Sought: the biaxial strain in the (001) plane that brings the minimum direct gap of HfGeO4 (I4_1/a) to 5.340 eV, within 0.030 eV. Each run uses r2SCAN in the unnamed plane-wave code. The choice is limited to -1.2, 0, +1.2 and +2.4 %, since calculations are possible at these settings and at no others.

First, 0 %: the run gives 5.134 eV.
That lies below the target. To find the direction, a second run is made at -1.2 %, and it gives 5.357 eV.
That result is within the tolerance, and the search stops after two runs.
Interpolating between the runs places exactly 5.340 eV near -1.11 %.